Screening films that contain aluminium for a target band gap

Using PBE in the unnamed code, I went through 13 films that contain aluminium one at a time to find one with a band gap of 0.991 eV, allowing 0.040 eV.

The mean nearest-neighbour distance of each candidate was already known from earlier calculations:

| candidate | crystal structure | film | mean nearest-neighbour distance (Å) |
|---|---|---|---|
| Al5InN6(10-10) | P31m | 14.4 Å | 1.891 |
| GaAlAs2(100) | Pmn2_1 | 8.1 Å | 2.461 |
| Zr2Al(101) | I4/mcm | 4.2 Å | 2.832 |
| Al2NiCu(010) | Cm | 7.3 Å | 2.441 |
| NbAl5(10-10) | P6_322 | 4.3 Å | 2.707 |
| AlGa2In2Sb5(11-20) | R3m | 4.5 Å | 2.700 |
| Sc2AlN3(110) | I4/mmm | 11.0 Å | 2.083 |
| AlGa2In2As5(11-20) | R3m | 6.3 Å | 2.529 |
| AlRh(110) | CsCl type | 8.5 Å | 2.554 |
| AlGaCu2O4(11-20) | P-3m1 | 5.9 Å | 1.841 |
| Al6CoIr5(010) | Cmmm | 12.7 Å | 2.528 |
| Al2CuIr(110) | Cmme | 6.5 Å | 2.533 |
| Al3AsN2(100) | Imm2 | 4.9 Å | 1.956 |

In earlier results for films that contain aluminium, the band gap was mostly smaller when the mean nearest-neighbour distance was larger, which I used to pick the next candidate.

The search began with AlGa2In2As5(11-20), for which I got 0.455 eV.

The result was below the target, so the next candidate needed a smaller mean nearest-neighbour distance. I chose Al2NiCu(010) (2.441 Å), which gave 0.000 eV.

The step to Al2NiCu(010) led away from the target, against expectation, so the mean nearest-neighbour distance did not tell the whole story. The search continued. Since the value was too low, I went for Al3AsN2(100), with a smaller mean nearest-neighbour distance of 1.956 Å. It came out at 1.000 eV.

That was within the tolerance of the target, so this crystal was the one I was looking for.